Tuning the effective hole mass of NaCNO (R3m) by biaxial strain in the (0001) plane

This section determines, by PBEsol calculations in SIESTA, the biaxial strain in the (0001) plane that brings the effective hole mass of NaCNO (R3m) to 2.322 mₑ within 0.004 mₑ. Calculations are available only at the following settings: -1.5, -0.75, 0, +0.75 and +1.5 %.

The search begins at 0 %, where the value obtained is 2.333 mₑ. The value is above the target. To find which way the setting must move, a second run is made at +0.75 %, which gives 2.376 mₑ. The last step went the wrong way, so the next run is at -0.75 %, on the other side. It gives 2.323 mₑ. The deviation from 2.322 mₑ is within the tolerance. The search is complete after three runs.